The target is an effective electron mass of 0.32 mₑ with a tolerance of 0.01 mₑ, among 8 crystals of three elements. Calculations use LDA (VWN) in FLEUR, one candidate at a time. The calculations start from structures that had already been relaxed with PBEsol. From earlier calculations, the candidates have the following minimum direct gaps:

\begin{tabular}{lrr}
\hline
candidate & structure & minimum direct gap (eV) \\
\hline
Mg2FeH6 & Fm-3m & 1.7 \\
LiBeP & P4/nmm & 1.5 \\
GeSn3O8 & C2/m & 0.8 \\
SrHfO3 & R3m & 3.9 \\
CaMg2Bi2 & P-3m1 & 0.5 \\
KMgP & P4/nmm & 1.7 \\
KAuS & Cmcm & 2.1 \\
MgTiO3 & cubic perovskite & 2.2 \\
\hline
\end{tabular}

Among crystals of three elements, a larger minimum direct gap has mostly gone with a larger effective electron mass in earlier results, and the search uses this.

The first candidate is KMgP, with an effective electron mass of 0.19 mₑ.

To raise the value, the next choice has a larger minimum direct gap: MgTiO3, with 2.2 eV, giving 0.31 mₑ.

This crystal is the one that was looked for, so the search ends after two runs.